# Search among films that contain lithium for a crystal with the wanted band gap

The question is which of 10 films that contain lithium has a band gap of 0.53 eV, to within 0.10 eV. The band gap is calculated for one candidate at a time with PBEsol in GPAW. Earlier calculations give the following values of mean nearest-neighbour distance for the candidates.

```
candidate      crystal structure    film  mean nearest-neighbour distance (Å)
NaLiCl2(110)              P4/mmm   8.1 Å                               2.5848
LiNbS3(11-20)                R-3  12.3 Å                               2.3440
Li2GaAu(110)               F-43m   4.4 Å                               2.5753
Li2Au5(110)                 C2/m   8.0 Å                               2.7013
Li2S(11-20)             P6_3/mmc   3.9 Å                               2.3438
Li5Al4(10-10)              P-3m1  11.5 Å                               2.6857
LiSbTe2(100)             P-42_1m  14.6 Å                               2.8813
LiGaGe(11-20)             P6_3mc   6.3 Å                               2.6021
Li2Se(111)          antifluorite   3.4 Å                               2.5492
LiCdAg2(110)             Heusler   9.1 Å                               2.7672
```

For films that contain lithium, earlier data show a smaller band gap mostly accompanying a larger mean nearest-neighbour distance. That trend informs which candidate comes next. The first candidate is NaLiCl2(110), and its band gap comes out as 5.32 eV. That is too high, so a crystal with a larger mean nearest-neighbour distance is next: LiSbTe2(100), whose mean nearest-neighbour distance is 2.8813 Å. It gives 0.50 eV. This is the crystal we were looking for, so the search stops here.